## Among crystals that contain nitrogen, a crystal with the wanted elastic constant C11

The elastic constant C11 of 13 crystals that contain nitrogen is calculated one by one with PET-OMat-S in UPET until one comes within 20 GPa of 536 GPa.

For each candidate, the formation energy is already known from earlier calculations and is given below.

| candidate | formation energy (eV/atom) |
|---|---|
| NbCr2MoN2 (P4mm) | -0.484 |
| TaVN (P4/nmm) | -0.887 |
| Y2ScInN4 (R3m) | -1.293 |
| Ca6SnBiN2 (Fm-3m) | -0.940 |
| Sc2Ga3InN6 (R3) | -0.749 |
| AlIn5As3N3 (P3m1) | 0.037 |
| MgSnN2 (P-6m2) | -0.243 |
| Ti2TaN3 (R32) | -1.419 |
| GaIn2As2N (P3m1) | -0.060 |
| NbCrW2N4 (P3m1) | -0.548 |
| Ge3Sn3N8 (P-6) | 0.118 |
| Hf4Mo2BN (P-3m1) | -0.377 |
| Al4PN3 (P-43m) | -0.970 |

Since earlier results for crystals that contain nitrogen show that those with a higher formation energy mostly have a lower elastic constant C11, the formation energy of each candidate offered a guide to where its elastic constant C11 would lie.

The first candidate is Y2ScInN4, and its elastic constant C11 comes out as 312 GPa. This is below the target, and Ti2TaN3 is chosen next for its lower formation energy of -1.419 eV/atom. It yields 525 GPa. This crystal is the one that was looked for, and the search ends after two runs.